**Selection by Young's modulus within a set of crystals of the NiAs type**

The aim was to find, among 9 crystals of the NiAs type, a crystal whose Young's modulus equals 177.2 GPa to within 5.0 GPa. Each candidate was calculated in turn using r2SCAN in the unnamed plane-wave code. Earlier calculations provide the formation energy of each candidate. These are collected in the following table.

```
candidate  formation energy (eV/atom)
PdSb                          -0.4333
ZrTe                          -0.9635
ZrSe                          -1.4552
SiSn                           0.4903
SiGe                           0.4664
NiS                           -0.3691
AuSn                          -0.1306
SiPb                           0.6102
ZrC                           -0.8662
```

Among crystals of the NiAs type, earlier results show that a higher formation energy generally goes with a lower Young's modulus. This trend guided the choice of candidates.

For the first candidate, ZrTe, the calculation gave 147.3 GPa. With the result below the target, the search moved to ZrSe, whose formation energy is lower at -1.4552 eV/atom, and obtained 180.5 GPa. As the value lies within the tolerance, this is the crystal sought, found after two runs.